Tuning the minimum direct gap of AlIn3N4 (Pc) by biaxial strain in the (001) plane

This run series determines the biaxial strain in the (001) plane at which the minimum direct gap of AlIn3N4 (Pc) reaches 0.291 eV, within 0.010 eV. Each run is a PBEsol+D3 calculation in SIESTA. The crystal structures were relaxed beforehand with r2SCAN. Calculations are restricted to the settings -1, 0, +1 and +2 %.

The first run is at 0 %. It gives 0.520 eV. Since the value is too high, the setting has to change. Which way to change it is unknown after one run. The run at +1 % gives 0.403 eV. The linear estimate through the two latest points is +2.0 %. Rounded to an available setting, this is +2 %. The calculation there gives 0.287 eV. The result matches the target of 0.291 eV within the tolerance. No further runs are needed.